Using PBEsol in VASP, we will search for the biaxial strain in the (110) plane at which the in-plane stress of AlNi (CsCl type) comes to 4.1 GPa, allowing a deviation of 0.5 GPa. You cannot pick any value you like here. Runs are possible at -1.6, -0.8, +0.8 and +1.6 %, and at no other settings.

Starting at +1.6 %, the result is 5.0 GPa. So far the value is too high. Since more stretching needs more tensile stress, the next setting should lie on the side this points to, so we try -0.8 %. It gives -2.8 GPa.

The runs at -0.8 % and +1.6 % enclose the target, so we try +0.8 % between them. The result is 2.6 GPa. The search ends without a match. The target of 4.1 GPa lies between the results for +0.8 % and +1.6 %, which are neighbouring settings, but neither result is within the tolerance. The closer one is +1.6 %, with 5.0 GPa. A straight line between the two results reaches the target at about +1.30 %.